# Finding a crystal with a given formation energy among crystals that contain zirconium

This section identifies which of 13 crystals that contain zirconium has a formation energy of -2.937 eV/atom, within 0.090 eV/atom. We calculated candidates one by one with MACE-MPA-0 in MACE. The table below lists the volume per atom of each candidate from earlier calculations.

\begin{tabular}{lrr}
\hline
candidate & structure & volume per atom (Å³) \\
\hline
Sr2ZrHfP4 & P-1 & 23.000 \\
ZrTiPb2O6 & Imm2 & 14.094 \\
Zr4HfTi3Si8 & Pm & 16.514 \\
ZrTi5O6 & P-62m & 10.623 \\
ZrTiO4 & P4/mmm & 10.469 \\
ZrSnO4 & I4\_1md & 13.059 \\
ZrHf2Ge3N8 & P1 & 12.726 \\
BaZrAl2O6 & R32 & 11.243 \\
Zr2Cd & I4/mmm & 22.532 \\
ZrC2O6 & C222 & 12.631 \\
ZrHfSiGeO8 & P2 & 10.417 \\
ZrHfCo3NiSi4 & P2 & 13.567 \\
ZrHfTi2S8 & P422 & 19.679 \\
\hline
\end{tabular}

We guided the choice by a trend seen in earlier results for crystals that contain zirconium. Those with a larger volume per atom mostly show a higher formation energy.

We began with ZrSnO4, which gives -2.600 eV/atom. To lower the result, we chose BaZrAl2O6, whose volume per atom is smaller (11.243 Å³). This gives -2.980 eV/atom. It is therefore the crystal we were looking for. The search took two runs.